This search concerns YAlGa2N4 (Pm) and its in-plane stress. The target is -4.3 GPa, with a tolerance of 0.4 GPa. The setting to vary is the biaxial strain in the (001) plane, and the runs use PET-OMAD-S in UPET. We can run calculations at the following settings only: -1.6, -0.8, +0.8 and +1.6 %.

The search starts at +1.6 %. The result is 3.8 GPa. The last value was too high. It is known that more stretching needs more tensile stress. We therefore try +0.8 %. With this setting the result is 2.0 GPa. A straight line through the last two runs reaches the target at about -2.00 %. The nearest available setting is -1.6 %. It gives -4.2 GPa. This value is close enough to -4.3 GPa. The search ends after three runs.